### Finding the share of O replaced by Se at which Cu2O (Pn-3m) reaches a target lattice parameter a

The aim was to find the share of O replaced by Se that brings the lattice parameter a of Cu2O (Pn-3m) to 4.3685 Å, within a tolerance of 0.0500 Å, on the basis of r2SCAN+D4 calculations carried out in the unnamed code. Runs can be carried out only at 0, 25, 50, 75 and 100 %, with no intermediate settings.

The first run, at 50 %, gives 4.6769 Å.
This exceeds the target, so a second run at 100 % was needed to see which way to proceed, and it gives 5.1538 Å.
From a straight line through the last two points, the target should lie at roughly 18 %. The run at 25 %, the nearest setting available, yields 4.4799 Å.
Moving in the same direction to 0 %, since the last step had not gone far enough, we find 4.2309 Å.
The search ends without a setting inside the tolerance. The neighbouring settings 0 % and 25 % give results on either side of 4.3685 Å, and of these, 25 % is the closer, with 4.4799 Å. Linear interpolation between the two gives about 14 % for the target.